## Screening crystals that contain cadmium by formation energy

The aim was to find, among 12 crystals that contain cadmium, one whose formation energy is -1.806 eV/atom to within 0.070 eV/atom, calculating candidates one after another with PBEsol in GPAW.

For each candidate the mean atomic mass was known beforehand, as the table shows.

```
candidate     structure  mean atomic mass (u)
MgCdCl4             I-4                    46
Cd3Hg3Se5S         P3m1                   114
Mg3Cd3SeS5           Cm                    54
Ta2CdMo         Heusler                   143
In2CdGeP4         I-42m                    67
CdB            P6_3/mmc                    62
Li2CdSn         Heusler                    61
ZnInCdCuS4          I-4                    61
MnCd2Re5Ge4        Cmmm                   125
SrCdS2O8           Amm2                    33
Cd3Se3O10          P2_1                    46
Cd2Au3Pd2Si3       P2/m                   111
```

The choice is guided by earlier results for crystals that contain cadmium, in which a higher mean atomic mass mostly came with a higher formation energy.

For CdB, the first candidate, the formation energy is 0.562 eV/atom. The value is above the target, and the next candidate therefore has a lower mean atomic mass. For MgCdCl4, with 46 u, the result is -1.441 eV/atom. This is too high, so we turned to a crystal with a lower mean atomic mass: SrCdS2O8, whose mean atomic mass is 33 u, gives -1.845 eV/atom. The result falls within the tolerance, so this is the crystal the search was looking for.